A target mean nearest-neighbour distance among crystals that contain silicon

Among 10 crystals that contain silicon, we seek one with a mean nearest-neighbour distance of 1.8546 Å, allowing a deviation of 0.0300 Å. Each candidate is calculated separately with rVV10, using the unnamed code.

The following table lists the candidates together with their mean atomic masses, which were available beforehand.

| candidate | mean atomic mass (u) |
|---|---|
| SiH22C16Br6N2F2 (P-1) | 16.08 |
| SiHCl2 (P2_1/c) | 25.00 |
| ZrSi4Ge2C3 (P3m1) | 38.49 |
| Si5Ge2C5 (Cm) | 28.81 |
| ZnSiGe2O5 (P3m1) | 35.41 |
| SiGe2C (P-6m2) | 46.34 |
| Zn2SiGeSe6 (R3) | 70.53 |
| AlSiTe3 (P-31m) | 87.57 |
| SiTe2 (P2_1/c) | 94.43 |
| SiSe2 (P6_3/mmc) | 62.01 |

The choice of candidates followed a trend seen in earlier results for crystals that contain silicon, where a higher mean atomic mass mostly comes with a larger mean nearest-neighbour distance.

The search starts with Zn2SiGeSe6, whose mean nearest-neighbour distance comes out at 2.4521 Å. Being above the target, this calls for a lower mean atomic mass. The next candidate is therefore ZnSiGe2O5, whose mean atomic mass of 35.41 u leads to 1.9407 Å. The last two results, joined by a straight line, point to a mean atomic mass of about 29.50 u. Since Si5Ge2C5 comes nearest among those left, with 28.81 u, it is calculated next and gives 1.8516 Å. That result matches the target of 1.8546 Å, so this crystal is the one that was sought.